We seek the share of Ge replaced by C at which Ge (diamond) attains a transverse speed of sound of 2.98 km/s to within 0.40 km/s, determining it through PBEsol calculations in VASP. Calculations are available only at 0, 37.5, 50, 87.5 and 100 %, so the answer has to be drawn from these settings.

The opening run is made at 50 % and returns 5.08 km/s.
The result exceeds the target, but one run alone does not reveal which way to move, so a further calculation at 37.5 % follows and gives 4.13 km/s.
The previous step fell short, though in the correct direction, and a run at 0 % beyond it gives 3.01 km/s.
This value is within the tolerance of the target, so no further runs were needed, and the search was complete after three runs.